## HfCdAs2O8 (I-4m2): biaxial strain in the (001) plane required for a target density

For HfCdAs2O8 (I-4m2), the biaxial strain in the (001) plane giving a density of 6.46 g/cm³ within 0.01 g/cm³ is located with PBEsol calculations in VASP. Runs exist for -2.4, -1.6, -0.8 and 0 % and for no other setting.

A first run at -2.4 % gives 6.68 g/cm³. Because stretching a crystal usually lowers its density, a value that is too high calls for -1.6 %. This gives 6.61 g/cm³. From a straight line through the last two results, the target lies at about +0.11 %. We run at 0 %, the nearest setting available, and obtain 6.47 g/cm³. This is within tolerance of the target, and the search ends.